To find the pressure at which Si6GeSn (P-42m) attains a lattice parameter a of 5.5844 Å, within 0.0020 Å, we performed a series of SevenNet-0 calculations with SevenNet. Since runs are possible only at 0, 0.5, 1, 1.5 and 2 GPa, the answer is restricted to these values.

The first calculation, at 0 GPa, gives 5.5974 Å.
It is known that pressure usually shortens the lattice parameters. As the current result was too high, this pointed to 1 GPa as the next setting, and the run there gave 5.5741 Å.
From a linear estimate through the previous two runs, the target should lie at about 0.56 GPa. The closest setting that can be used is 0.5 GPa, and it gives 5.5855 Å.
The result is thus within the tolerance, and the search concluded after three runs in total.

The following table reports each of these runs in turn, following the order in which they were performed.

| pressure (GPa) | a (Å) |
|---|---|
| 0 | 5.5974 |
| 1 | 5.5741 |
| 0.5 | 5.5855 |